The question is which share of Ge replaced by Sn brings the shear modulus of Mg2Ge (antifluorite) to 34.9 GPa, within 0.7 GPa. Each run uses PET-OMAD-S in UPET. Runs can be made at 0, 25, 50, 75 and 100 % and at no other settings.

Starting at 50 % gives 28.3 GPa. That is too low, and one run does not show which way to go. A second run at 0 % gives 35.3 GPa. That is close enough to 34.9 GPa, within tolerance, so no further run is made.